Goal: among 11 crystals that contain titanium, find one whose density of states near the Fermi level is 0.36 states/eV per atom within 0.04 states/eV per atom. Calculations use OFR2 in VASP, one crystal at a time.

We already have the mean nearest-neighbour distance of every candidate from earlier calculations. The table shows them.

| candidate | structure | mean nearest-neighbour distance (Å) |
|---|---|---|
| TiAl5Ir | P4/mmm | 2.58 |
| ScTi5 | P-62m | 2.88 |
| TiPd2Sn | Heusler | 2.77 |
| Zr2TiAl | P4/mmm | 3.00 |
| HfTi2TaN4 | Pmm2 | 2.16 |
| ZrTiCN | R3m | 2.21 |
| Ti2AlC | R-3m | 2.30 |
| Ti2Ta | Cmcm | 2.77 |
| Hf2TiN | Cmmm | 2.17 |
| Ti2Nb | Cmcm | 2.76 |
| Ti2InN | P6_3/mmc | 2.31 |

We use a trend from earlier results for crystals that contain titanium: where the mean nearest-neighbour distance is larger, the density of states near the Fermi level is mostly higher.

We start with ZrTiCN, which gives 0.30 states/eV per atom. The value is below the target. We move to a larger mean nearest-neighbour distance and try Ti2AlC (2.30 Å), which gives 0.36 states/eV per atom. That matches 0.36 states/eV per atom. The search ends after two runs.